For Al2SbAs (R3m), we look for the biaxial strain in the (0001) plane that brings the mean nearest-neighbour distance to 2.5001 Å, allowing a tolerance of 0.0010 Å. Each run is a calculation with PET-OMat-S+D3(BJ) in UPET 0.3.1. It is worth stating the constraint explicitly: the only settings available for runs are -1.6, -0.8, 0, +0.8 and +1.6 %.

Starting at +0.8 %, we find 2.5197 Å. The value so far is too high. Since stretching a crystal usually moves its atoms apart, the next setting should lie on the side this indicates, and so we take 0 %, which gives 2.5131 Å.

A straight line through the last two runs reaches the target at about −1.58 %. The nearest available setting is −1.6 %, and it gives 2.4994 Å. With this the target of 2.5001 Å is reached within the tolerance, and the search ends after three runs.